## Finding a crystal with a set band gap among crystals of four elements

There are 12 candidates, all crystals of four elements. The goal is a band gap of 2.366 eV, with a tolerance of 0.090 eV. Calculations use MS2 in GPAW, one crystal at a time. These calculations start from structures relaxed with r2SCAN. The mean atomic mass of all candidates is already at hand:

| candidate | mean atomic mass (u) |
|---|---|
| Ga2InSbAs2 (Imm2) | 87.6 |
| SiGe2SnO8 (P-1) | 35.0 |
| AlGa2InAs4 (P-42m) | 72.6 |
| LaScAl2O6 (P4/mmm) | 33.4 |
| Y2AlIn3N6 (Amm2) | 52.8 |
| HfIn2CdO6 (P-6m2) | 61.7 |
| TaWSi3Ge (Cm) | 86.9 |
| Na3ScBr4F2 (I4/mmm) | 47.2 |
| AlGaCu2O4 (C2/m) | 36.0 |
| TaMoSiC (R3m) | 79.2 |
| SrGe2PbO6 (Fm-3m) | 53.6 |
| Ge2SnS4O2 (P1) | 47.1 |

For crystals of four elements, mean atomic mass and band gap tend to move in opposite directions. Earlier results show a higher mean atomic mass mostly paired with a smaller band gap. This steers the choice. TaWSi3Ge is calculated first. It gives 0.000 eV. Too low. Y2AlIn3N6, with a lower mean atomic mass of 52.8 u, comes next. It yields 0.590 eV. That is too low. The next candidate has a lower mean atomic mass: LaScAl2O6, at 33.4 u. It gives 2.337 eV. This is the crystal sought. The search ends.